To find the strain along [001] under uniaxial stress at which the electronic permittivity of GeO2 (rutile) is 4.35, within 0.01, I ran a series of calculations with PBEsol in Quantum ESPRESSO. Runs are possible only at -1.5, -0.75, 0, +0.75 and +1.5 %, so that is the set of settings to choose from.

The first setting was 0 %, with a result of 4.42. This was above the target, but with only one run I could not tell which direction to take, so I tried +1.5 % next and got 4.50. On a straight line through the previous two points the target falls at about −1.31 %. Taking the nearest setting, −1.5 %, gave 4.35. Since this lies within the tolerance, the search was complete after three runs.